### Biaxial strain in the (0001) plane as a handle on the volume per atom of Cd2HgSeS2 (P3m1)

We look for the biaxial strain in the (0001) plane that gives Cd2HgSeS2 (P3m1) a volume per atom of 27.725 Å³, within 0.040 Å³, using PBE calculations in GPAW 26.7.0. Runs can only be set up at the following settings: -0.8, 0, +0.8 and +1.6 %.

A first calculation at 0 % yields 27.455 Å³.

So far the result is too low, and it is known that stretching a crystal usually gives it more volume. The search therefore continues with +0.8 % and obtains 27.711 Å³.

That is close enough to 27.725 Å³ to lie within the tolerance, so the search stops after two runs.